Which of 10 crystals that contain antimony has a band gap of 1.03 eV, within 0.04 eV? We calculate the band gap one candidate at a time with PBE in GPAW. All crystals entered the calculations in structures previously relaxed with PBEsol. The table below lists the mean atomic mass of each candidate, which is already known:

| candidate | structure | mean atomic mass (u) |
|---|---|---|
| GaSbAs2 | Cm | 85.33 |
| BiSbTe4 | C2/m | 140.19 |
| Al3In3SbAs3P2 | P31m | 69.49 |
| InSb | I-4m2 | 118.29 |
| GaInSb2N4 | P3m1 | 60.51 |
| MgSb2 | I4/mmm | 89.27 |
| NaMgSb | P4/nmm | 56.35 |
| CaTaSbO6 | F-43m | 48.75 |
| Sr2GaSbO6 | Fm-3m | 46.27 |
| AlIn2Sb3 | I-4m2 | 103.65 |

For crystals that contain antimony, earlier results link a higher mean atomic mass to a smaller band gap in most cases. Candidates are picked with this in mind. We begin with InSb, which gives 0.00 eV. To raise the value, the next candidate has a lower mean atomic mass. This is GaSbAs2 at 85.33 u, giving 0.00 eV. This is too low, so the next candidate has a lower mean atomic mass: NaMgSb, with 56.35 u. It gives 1.05 eV. The result is close enough to 1.03 eV, and this crystal completes the search.